I looked for the biaxial strain in the (0001) plane at which PtSe2 (CdI2 type) has a density of 10.086 g/cm³, allowing 0.010 g/cm³ either way, and used LDA in the unnamed plane-wave code for every run. Runs can be done at 0, +1, +2 and +3 % and at no other setting.

At 0 %, the first run gave 10.150 g/cm³.

The value so far is too high. Since stretching a crystal usually lowers its density, I moved to +2 %, which gave 10.015 g/cm³.

Drawing a straight line through the last two results, I expected the target near +0.9 %. The closest setting I could use was +1 %, which gave 10.084 g/cm³.

Since this lies within the tolerance, no further runs were needed. The search took three runs in total.